Finding the biaxial strain in the (10-10) plane that gives Ta6CN2 (P312) a target in-plane stress

At which biaxial strain in the (10-10) plane does the in-plane stress of Ta6CN2 (P312) reach −8.7 GPa, within 0.9 GPa? Calculations with PBE in VASP answer this. Calculations are available only at the following settings: -1.6, -0.8, +0.8 and +1.6 %.

The search begins at +0.8 %, with a result of 4.2 GPa.

So far the result is too high. It is known that more stretching needs more tensile stress. The search therefore continues with −0.8 % and obtains −4.5 GPa.

From the last two runs, a linear estimate gives about −1.57 %. The closest available setting, −1.6 %, yields −9.2 GPa.

That falls within the tolerance, which ends the search. It took three runs in total.